What share of S replaced by Se brings the lattice parameter b of Sb2S3 (R-3m) to 3.893 Å? We accept anything within 0.005 Å and find it with PBE+D3(BJ) calculations in VASP. The list of possible settings is short: 0, 16.7, 50, 83.3 and 100 %. Nothing outside that list can be run.

Starting at 100 %, we get 4.024 Å. Starting at the edge of the available settings gave a value above what we want. Nothing lies past that edge, so the search can only continue inward, with 50 %. That run gives 3.952 Å. The linear estimate from the last two runs is about 9 %. We take 16.7 %, the nearest setting we have, which gives 3.903 Å. The direction was right, the step was too small. So we continue to 0 % and get 3.879 Å. The target lies between the results for 0 % and 16.7 %, which are neighbouring settings, but neither result is within the tolerance. The closest is 16.7 %, with 3.903 Å. A straight line between the two results reaches 3.893 Å at about 10 %.